Goal: find the strain along [010] under uniaxial stress at which the minimum direct gap of HfSiGe2N4O2 (P1) reaches 2.82 eV, within 0.01 eV. Calculations with PBE in GPAW 26.7.0 are used to answer this. We can run at -1, 0, +1 and +2 %, with nothing in between.

The search starts at 0 %, which gives 2.88 eV. The value lies above the target. Since one run cannot tell which direction helps, a second is made at +2 %, with 2.75 eV. From the last two runs, a linear estimate gives roughly +0.9 %. The closest setting that can be run is +1 %, and it yields 2.82 eV. This meets the tolerance. Search finished.